Tuning the minimum direct gap of InAgO2 (R-3m) through the biaxial strain in the (10-10) plane

Using HSE06+D4 in the unnamed code, we search for the biaxial strain in the (10-10) plane at which the minimum direct gap of InAgO2 (R-3m) equals 2.86 eV to within 0.01 eV. All crystal structures had first been relaxed with PBEsol, and the calculations were then carried out on those structures. The calculations, however, can be carried out only at -3.6, -2.4, -1.2 and 0 %, so any answer has to come from among these settings.

Our first run is made at 0 % and returns 2.58 eV. The first run was made at one end of the range of settings, and its value came out too low. Only settings on one side of it are left to try, so we turn next to -2.4 %, which gives 2.76 eV. If we draw a straight line through the last two results, it meets the target at roughly -3.7 %. We therefore run at -3.6 %, the closest setting available, and obtain 2.85 eV. That falls within the tolerance, so no further runs are needed, and the search is complete after three runs.